**On the strain along [110] under uniaxial stress required for a given volume per atom of CdZnS2 (P-4m2)**

This section seeks the strain along [110] under uniaxial stress that brings the volume per atom of CdZnS2 (P-4m2) to 22.223 Å³ within 0.010 Å³, using a series of Stillinger-Weber calculations in LAMMPS. The set of settings at which calculations were possible is limited to -1, 0, +1 and +2 %.

The starting point is −1 %, for which the calculation returns 22.091 Å³.
The search has so far produced a value that is too low. As stretching a crystal usually gives it more volume, the next run is made at +1 %, which returns 22.229 Å³.
The target is thus reached within the tolerance, and the search ends here.
The runs, when interpolated, suggest that the value would equal 22.223 Å³ exactly at about +0.91 %.